The aim is to find the strain along [0001] under uniaxial stress at which the volume per atom of Sc2AlGaO6 (P-6m2) reaches 10.61 Å³, within 0.01 Å³. Calculations with PBEsol in Quantum ESPRESSO are used to answer this. Runs can be performed at -1.6, -0.8, 0, +0.8 and +1.6 %, and at no settings in between.

The search begins at +1.6 %, with a result of 10.72 Å³. At this point the result is too high. It is known that stretching a crystal usually gives it more volume. This points the search toward 0 %, where the value is 10.65 Å³. A linear estimate from the last two results places the target near −0.91 %, so the next run is at −0.8 %, the closest available setting. It yields 10.61 Å³. Since this falls within the tolerance, the search is finished.